Finding a crystal with a wanted gap between filled and empty levels among nitrogen-doped crystals

Using r2SCAN in VASP 6.6.1, we will calculate the gap between filled and empty levels of 14 nitrogen-doped crystals one by one until we find one at 1.931 eV, allowing a deviation of 0.070 eV.

Here is the change in volume per atom of every candidate, taken from earlier calculations:

| candidate | crystal structure | defect | change in volume (%) |
|---|---|---|---|
| HfSi4C5 | I-4 | N-doped, cell of 40 atoms | -0.578 |
| MgSn2Se2S | P-3m1 | N-doped, cell of 24 atoms | -1.343 |
| Si5SnC6 | P31m | N-doped, cell of 36 atoms | -0.215 |
| Nb4Ag2O11 | R3c | N-doped, cell of 34 atoms | 0.756 |
| ZrHfTi2O8 | Pm | N-doped, cell of 24 atoms | 1.078 |
| ZnS | wurtzite | N-doped, cell of 36 atoms | -2.850 |
| BaSrO2 | P-6m2 | N-doped, cell of 36 atoms | 0.760 |
| SiC | zinc blende | N-doped, cell of 54 atoms | -0.527 |
| BaWO4 | I4_1/a | N-doped, cell of 24 atoms | 0.717 |
| GaAlP2 | P3m1 | N-doped, cell of 36 atoms | -3.009 |
| ScBiSO2 | P-6m2 | N-doped, cell of 30 atoms | 0.700 |
| GeSn3O8 | Immm | N-doped, cell of 24 atoms | 0.926 |
| ScInCu2O4 | P-3m1 | N-doped, cell of 32 atoms | 0.307 |
| Zr3TiO8 | I-42m | N-doped, cell of 24 atoms | 1.443 |

Here a trend helps: among nitrogen-doped crystals, a larger change in volume per atom mostly goes with a larger gap between filled and empty levels, according to earlier results. This guides which candidate to try next.

First on the list is N-doped BaWO4, which gives a gap between filled and empty levels of 1.117 eV. This is too low, so a crystal with a larger change in volume per atom is taken next: N-doped Zr3TiO8, with 1.443 %. It gives 1.933 eV. That value is close enough to the target of 1.931 eV, and this crystal is the one the search was after. It took two runs.